## Selecting from films that contain indium by band gap

I wanted to find which of 11 films that contain indium has a band gap of 0.4 eV, within 0.1 eV, calculating the band gap for one candidate at a time with LDA in the unnamed code.

Earlier calculations provide the mean nearest-neighbour distance for all candidates. I list them here.

| candidate | crystal structure | film | mean nearest-neighbour distance (Å) |
|---|---|---|---|
| In3Sb2N(110) | – | 14 Å, N at the surface | 2.4916 |
| In2S3(11-20) | R-3 | 9.7 Å | 2.4546 |
| AlInP2(11-20) | R3m | 4.0 Å | 2.3501 |
| Mg2Al3In(11-20) | – | 9 Å, In at the surface | 2.8322 |
| InSb(110) | zinc blende | 13.7 Å | 2.7827 |
| GaIn3Te4(100) | I-42m | 8.2 Å | 2.8138 |
| InMo3Se3(0001) | P6_3/m | 4.5 Å | 2.5477 |
| GaInSbAs(11-20) | R3m | 8.5 Å | 2.5381 |
| In4As3N(11-20) | R3m | 4.1 Å | 2.3700 |
| Ti2InAg(110) | P4mm | 4.6 Å | 2.6023 |
| Al3In2(111) | – | 12 Å, In at the surface | 2.8351 |

To choose among the candidates, I rely on earlier results for films that contain indium, which show that those with a larger mean nearest-neighbour distance mostly have a smaller band gap.

My first calculation was for Mg2Al3In(11-20). It gave 0.0 eV.

The result is below the target. Next came InSb(110), with a smaller mean nearest-neighbour distance of 2.7827 Å, which gave 0.5 eV.

That matches the target of 0.4 eV within the tolerance, so this is the crystal I was after.